Which of 8 crystals of space group Imm2 that contain rhodium has a bulk modulus of 175 GPa, within 4 GPa? The bulk modulus is calculated with PET-OMat-S in UPET, one candidate at a time. The table lists the formation energy of each candidate, as obtained in earlier calculations.

```
candidate,formation energy (eV/atom)
Al6Co2NiPtRh2,-0.80
CoRhRu,0.10
NiCuRh,0.08
V2CrRh5,-0.30
LaYRh2As2,-1.09
LaSmNi2Rh2,-0.54
LaSmCu2Rh2,-0.49
RhRu3,0.01
```

The choice is guided by earlier results for crystals of space group Imm2 that contain rhodium: where the formation energy is higher, the bulk modulus is mostly higher as well. For NiCuRh, the first candidate, the bulk modulus is 187 GPa. To bring the value down, RhRu3 with a lower formation energy (0.01 eV/atom) is calculated next: 285 GPa. Contrary to the rule of thumb, the value for RhRu3 departs from the target. Other factors than formation energy matter, and the search goes on. To bring the value down, Al6Co2NiPtRh2 with a lower formation energy (-0.80 eV/atom) is calculated next: 173 GPa. With the result inside the tolerance of the target, this crystal is the one sought. The search took three runs.